Which pressure sets the lattice parameter a of Co3RuSi8 (R-3m) to a given value

Target: lattice parameter a of Co3RuSi8 (R-3m) equal to 3.7435 Å within 0.0020 Å, varying pressure. Method r2SCAN, code VASP 6.6.1. There are no runs outside 0, 2, 4, 6 and 8 GPa, so intermediate settings cannot be checked.

First run, at 0 GPa: 3.7552 Å.
The value so far is too high. Since pressure usually shortens the lattice parameters, the next setting to try is 2 GPa, which gives 3.7422 Å.
That is close enough to 3.7435 Å to be within the tolerance, so no further runs are needed.
The exact value 3.7435 Å lies at about 1.80 GPa, by interpolation between runs.